We want the pressure at which Sn (diamond) has a lattice parameter a of 6.38 Å, to within 0.01 Å. To find it we run GFN1-xTB in tblite 0.8.0 at several settings. Only 0, 2, 4 and 6 GPa are available as settings for a run.

Starting point: 0 GPa, which gives 6.51 Å.

The current result is too high. It helps to recall that pressure usually shortens the lattice parameters. Following that, we moved to 4 GPa, with a result of 6.38 Å.

That meets the target of 6.38 Å within the tolerance, so no further runs are needed.